We looked for the biaxial strain in the (010) plane that brings the density of Mg2As2O7 (C2/m) to 3.830 g/cm³ (tolerance 0.009 g/cm³), calculating with PBEsol in SIESTA. Only -3, -1.5, 0, +1.5 and +3 % can be used as settings for the runs.

We started at 0 %, which gives 3.882 g/cm³. The value so far is too high. Since stretching a crystal usually lowers its density, the next run uses +3 %, which gives 3.782 g/cm³. The last two points, joined by a straight line, meet the target at about +1.6 %. We used +1.5 %, the nearest setting, which gives 3.834 g/cm³. That falls within the tolerance, which ends the search after three runs.